Among 12 crystals of space group P2/m, we look for one with a band gap of 2.737 eV, to within 0.200 eV. Each candidate is calculated in turn with HSE06@PBE, using GPAW. For the structures themselves we relied on a previous relaxation with PBEsol.

The table below lists the known mean atomic mass of each candidate.

```
candidate,mean atomic mass (u)
MgBe5B4O12,13.8
Pb6Te5Se,163.3
NaMgHI2,60.4
HfSiGe2O8,40.0
La4TeSeO4,82.6
Mg4ZnCdO6,30.9
NaMgHCl2,23.8
Na4MgCdCl8,36.6
MgZn2CdO4,41.4
NaLiNb2N4,34.0
RbLuMg4Sb4,84.5
NaMgHBr2,41.6
```

We are guided by earlier results for crystals of space group P2/m, in which those with a higher mean atomic mass mostly show a smaller band gap.

The search begins with NaMgHBr2, whose band gap turns out to be 4.749 eV. Since the value is too high, we pick a candidate with a higher mean atomic mass. That is La4TeSeO4, at 82.6 u, which yields 2.757 eV. That matches the target of 2.737 eV, so this crystal is the one sought.